## A target band gap among crystals that contain tellurium

The question here is which of 10 crystals that contain tellurium has a band gap of 0.944 eV, within 0.100 eV. The band gap is calculated for one candidate at a time with BLYP in Quantum ESPRESSO 7.5. Structural relaxation was carried out earlier with r2SCAN, and the relaxed structures served as input for these calculations.

The following table lists the known mean atomic mass of each candidate.

| candidate | structure | mean atomic mass (u) |
|---|---|---|
| Zn2TeS | Cm | 73 |
| Zn4TeSeS2 | Cm | 67 |
| HgPb2Te3 | Immm | 166 |
| CdPbTe2 | P3m1 | 144 |
| MgTe | zinc blende | 76 |
| InTlTe2 | I4/mcm | 144 |
| In4GeP2Te | I-42m | 90 |
| Cd4Te3Se | Amm2 | 114 |
| MgTe | R3m | 76 |
| Sn4PbTe5 | I4/mmm | 132 |

Since, among crystals that contain tellurium, the band gap has mostly been smaller where the mean atomic mass is higher, the workflow takes this into account when choosing the next candidate.

1. The search starts with In4GeP2Te, and the calculation gives 0.000 eV.
2. Since the result lies below the target, a crystal with a lower mean atomic mass is taken next: Zn4TeSeS2, at 67 u, which gives 0.891 eV.

The result matches the target of 0.944 eV within the tolerance, so the search stops with this crystal.